To find the share of Ru replaced by W at which ZrRuSi (P-62m) has a volume per atom of 16.28 Å³ (within 0.03 Å³), calculations were run with MACE-MPA-0 using MACE 0.3.16. The settings covered by the runs are 0, 33.3, 66.7 and 100 %. No other settings can be checked with this data.

A first run is made at 0 %. It gives 16.16 Å³. The search started at one end of the available settings. That first value is too low, so the remaining candidates all lie on one side, and 33.3 % comes next. Its result is 16.28 Å³. This is within the tolerance, and the search ends after two runs.